Transverse speed of sound across crystals that contain titanium: looking for a match

Question for this entry: which of the 11 crystals that contain titanium reaches a transverse speed of sound of 2.634 km/s (within 0.060 km/s)? Each candidate gets its own MACE-MPA-0 calculation in MACE. From earlier calculations I already have the volume per atom of each candidate:

| candidate | structure | volume per atom (Å³) |
|---|---|---|
| ZrHfTiN3 | Imm2 | 11.27 |
| Ti2SiGe | P2_1/c | 15.37 |
| TiNb2MnP2 | Pmn2_1 | 14.12 |
| TiCo | CsCl type | 13.27 |
| Ti2Mo2CN | Pm | 12.28 |
| ZrTi2NbGe4O16 | I222 | 12.17 |
| La4HfTi3O14 | R-3m | 13.40 |
| Hf2TiRuO8 | C222 | 13.22 |
| Ti2NbVN4 | R3m | 9.65 |
| ZrHfTi2N4 | P4/mmm | 10.95 |
| Ti2FePt3 | R-3m | 15.80 |

Previous results for crystals that contain titanium link a larger volume per atom with a lower transverse speed of sound in most cases, and I choose the next candidate with that in mind. Candidate 1 is Ti2Mo2CN. Result: 3.474 km/s. Above target. Next candidate: Ti2SiGe, volume per atom 15.37 Å³, which is larger. It gives 3.783 km/s. The rule of thumb fails for Ti2SiGe: the result moved away from the target. There is more to it than the volume per atom. To bring the value down I chose Ti2FePt3, whose volume per atom of 15.80 Å³ is larger. Its result is 2.645 km/s. Close enough to 2.634 km/s. This is the one.